Which of 13 films with (111) faces that contain cobalt has a density of states near the Fermi level of 1.14 states/eV per atom, within 0.03 states/eV per atom? We calculate the density of states near the Fermi level for one candidate at a time, with PBE in VASP.

Earlier calculations give the mean nearest-neighbour distance of each candidate. The table lists them.

| candidate | crystal structure | film | mean nearest-neighbour distance (Å) |
|---|---|---|---|
| Co3Cu(111) | Cu3Au type | 6.1 Å | 2.460 |
| Co2Ru3(111) | – | 11 Å, Co at the surface | 2.565 |
| Nb2Co3Ir3(111) | – | 9 Å, Co at the surface | 2.553 |
| CoNi(111) | – | 8 Å, Ni at the surface | 2.465 |
| CoRu(111) | – | 8 Å, Ru at the surface | 2.493 |
| CoSi2(111) | fluorite | 18.6 Å | 2.311 |
| CoPd3(111) | Cu3Au type | 4.5 Å | 2.579 |
| Co2Ir4P3(111) | – | 10 Å, Co at the surface | 2.370 |
| Co5Pt2(111) | – | 14 Å, Pt at the surface | 2.472 |
| Co2Rh3(111) | – | 11 Å, Co at the surface | 2.565 |
| Fe5Co6Ni9(111) | – | 10 Å, Co at the surface | 2.472 |
| Co(111) | fcc | 10.1 Å | 2.447 |
| Co3Ni3Pd2(111) | – | 8 Å, Co at the surface | 2.486 |

Among films with (111) faces that contain cobalt, a larger mean nearest-neighbour distance mostly goes with a higher density of states near the Fermi level, as earlier results show. This guides our next pick.

1. We start with CoNi(111). The result is 1.40 states/eV per atom.
2. We need a lower value, so we move to a smaller mean nearest-neighbour distance. Co2Ir4P3(111) has 2.370 Å and gives 0.85 states/eV per atom.
3. The last two results give a linear estimate: a mean nearest-neighbour distance of about 2.420 Å. We take Co(111), at 2.447 Å, as the nearest remaining candidate. It gives 1.15 states/eV per atom.

This is within the tolerance of the target, and the search stops after three runs.